**Density of Ag5Sn (R32) as a function of biaxial strain in the (10-10) plane**

This entry determines the biaxial strain in the (10-10) plane at which the density of Ag5Sn (R32) reaches 9.547 g/cm³, within 0.020 g/cm³, using HSE12s calculations in the unnamed code. Of all possible settings, only 0, +1.2, +2.4 and +3.6 % are covered by calculations.

Starting at 0 % yields 9.725 g/cm³. At this point the value is too high. From physics, stretching a crystal usually lowers its density, so +1.2 % comes next, with a result of 9.677 g/cm³.

A straight line through the last two runs reaches the target at about +4.4 %. The nearest available setting is +3.6 %, which gives 9.411 g/cm³. On a straight line through the previous two results the target falls at about +2.4 %. Running at +2.4 %, the nearest setting, gives 9.556 g/cm³. The search is complete after four runs, since the result lies within the tolerance.